## Finding the biaxial strain in the (001) plane that gives MoAs (Pnma) a chosen mean nearest-neighbour distance

The target is a mean nearest-neighbour distance of 2.5208 Å for MoAs (Pnma), with a tolerance of 0.0020 Å. Runs with HSE06 in the unnamed plane-wave code are made at different values of the biaxial strain in the (001) plane until it is met. Runs can be carried out at -2, -1, 0, +1 and +2 %, and at no other setting.

The initial run is made at +2 % and gives 2.5431 Å.

The value so far is too high. It is known that stretching a crystal usually moves its atoms apart. The next run therefore uses 0 %, which gives 2.5292 Å.

A straight line through the last two runs reaches the target at about -1.2 %. The nearest available setting is -1 %, which gives 2.5211 Å.

This lies within the tolerance of the target, and the search ends.

Table 1 gathers the runs described in this section. Each row corresponds to one run, in the order performed.

| strain (%) | mean nearest-neighbour distance (Å) |
|---|---|
| 2 | 2.5431 |
| 0 | 2.5292 |
| -1 | 2.5211 |